Finding the strain along [1-100] under uniaxial stress that gives In2SbP (R3m) a target transverse strain

We want to find the strain along [1-100] under uniaxial stress at which In2SbP (R3m) has a transverse strain of -0.7 %, give or take 0.1 %. The runs use SevenNet-l3i5 in SevenNet. The settings available for a run are -2.4, -1.2, +1.2 and +2.4 %, and nothing in between.

The first run, at -1.2 %, gives 0.4 %. So far the value is too high, and a crystal that is stretched in one direction usually shrinks across it. That points to +1.2 % as the next setting, and it gives -0.3 %. Going by a straight line through the two latest results, the target should be at roughly +2.6 %. So we take +2.4 %, the nearest available, and obtain -0.7 %. This meets the target within the tolerance. The search took three runs in total.